Using Quantum ESPRESSO with PBEsol, we calculate the maximum gap near the Fermi level of 11 mercury-doped crystals that contain oxygen, one at a time, looking for a value of 2.848 eV within 0.100 eV.

Earlier calculations have already provided the change in volume per atom for all the candidates, which are listed here.

```
candidate	crystal structure	defect	change in volume (%)
Na3AgO	Pm-3m	Hg-doped, cell of 35 atoms	0.4
SrLaAlO4	I4mm	Hg-doped, cell of 35 atoms	4.7
CaAgPO4	Cmcm	Hg-doped, cell of 28 atoms	1.9
Li2ZrTeO6	R3	Hg-doped, cell of 40 atoms	4.2
LaAlO3	I4/mcm	Hg-doped, cell of 40 atoms	5.2
Li2TaNbO6	R3	Hg-doped, cell of 40 atoms	3.6
LiNbO3	R3c	Hg-doped, cell of 40 atoms	3.3
Al3GaO6	R3	Hg-doped, cell of 40 atoms	2.7
Li2O	antifluorite	Hg-doped, cell of 48 atoms	6.4
InFe3O6	R3	Hg-doped, cell of 40 atoms	0.1
ScGa2InO6	R3	Hg-doped, cell of 40 atoms	0.8
```

Earlier results for mercury-doped crystals that contain oxygen show that those with a larger change in volume per atom mostly have a larger maximum gap near the Fermi level, and we use this to guide the choice.

1. We start with Hg-doped LiNbO3. Its maximum gap near the Fermi level is calculated to be 2.727 eV.
2. Since the value is too low, we try Hg-doped Li2TaNbO6, whose change in volume per atom is larger at 3.6 %. The result is 2.870 eV.

The result for Hg-doped Li2TaNbO6, 2.870 eV, is close enough to 2.848 eV, and the search ends after two runs.